# Setting the ionisation energy of SiC (zinc blende) by adjusting the thickness of a hydrogen-capped film with (110) faces

I search for the thickness of a hydrogen-capped film with (110) faces at which the ionisation energy of SiC (zinc blende) comes to 5.15 eV, accepting a deviation of 0.01 eV. Each run is a PBEsol calculation in VASP 6.6.1. Runs are only possible at 6.2, 9.2, 12.3 and 15.4 Å.

My first calculation is at 12.3 Å, and the result is 5.06 eV. Too low. I need a second run to see which way to move, and at 9.2 Å I obtain 5.08 eV. The result improved but is not there yet, so I continue in the same direction to 6.2 Å, finding 5.15 eV. With this I have met the target of 5.15 eV after three runs.